Among 15 crystals of two elements, one with a maximum zone-centre phonon frequency without LO shift of 598.28 cm⁻¹, within 20.00 cm⁻¹, is sought. The maximum zone-centre phonon frequency without LO shift is calculated for one candidate at a time at the PBE level with VASP 6.6.1. Earlier calculations provide the mean nearest-neighbour distance of every candidate, and these values are collected below.

```
candidate           mean nearest-neighbour distance (Å)
SiC (P-6m2)                                        1.77
Si3Sn (Pmn2_1)                                     2.42
TiV (Cmmm)                                         2.70
ZrAl2 (Fddd)                                       2.71
FeCo2 (I4/mmm)                                     2.46
Cu2O (Pn-3m)                                       1.87
OsSi (P2_13)                                       2.39
Ti2N (R-3m)                                        2.08
CaF2 (Pnma)                                        2.34
CoCu (P4/nmm)                                      2.47
ZrPd (CsCl type)                                   2.90
Ga3Sn (Cm)                                         2.60
RhTe2 (CdI2 type)                                  2.67
LaO (rock salt)                                    2.58
NiPd3 (Cu3Au type)                                 2.73
```

Among crystals of two elements, a lower maximum zone-centre phonon frequency without LO shift has mostly been found together with a larger mean nearest-neighbour distance in earlier work. The selection is guided accordingly.

Calculation of the first candidate, RhTe2, gives 182.20 cm⁻¹. As the result is too low, Ti2N is calculated next, its mean nearest-neighbour distance of 2.08 Å being smaller. It yields 606.20 cm⁻¹. This result is within the tolerance, so this crystal was identified as the one sought.